Crystals of space group R-3c: selection by minimum direct gap

Among 12 crystals of space group R-3c, we look for one with a minimum direct gap of 6.01 eV ± 0.20 eV. Candidates are calculated one by one with HSE06@PBE in GPAW. Structures had been relaxed with r2SCAN before these calculations. Already known for every candidate is its mean atomic mass:

| candidate | mean atomic mass (u) |
|---|---|
| LuAsO3 | 59.6 |
| Rb6Br4O | 77.1 |
| CaSiO3 | 23.2 |
| GaBO3 | 25.7 |
| CaCO3 | 20.0 |
| Ba4PdO6 | 68.3 |
| SrCO3 | 29.5 |
| Cs6Br4O | 103.0 |
| K6Br4O | 51.8 |
| CdCS3 | 44.1 |
| LaYO3 | 55.2 |
| ZnSiO3 | 28.3 |

Since earlier results for crystals of space group R-3c mostly pair a higher mean atomic mass with a smaller minimum direct gap, the search is guided by the mean atomic mass. CdCS3 is calculated first and gives 2.29 eV. The result is below the target. A lower mean atomic mass is needed, so CaCO3 (20.0 u) comes next and gives 7.40 eV. By a straight line through the last two points, the target lies near a mean atomic mass of 26.6 u. GaBO3, with 25.7 u, comes closest and gives 6.05 eV. This matches the target of 6.01 eV, so this crystal is the one sought. The search ends after three runs.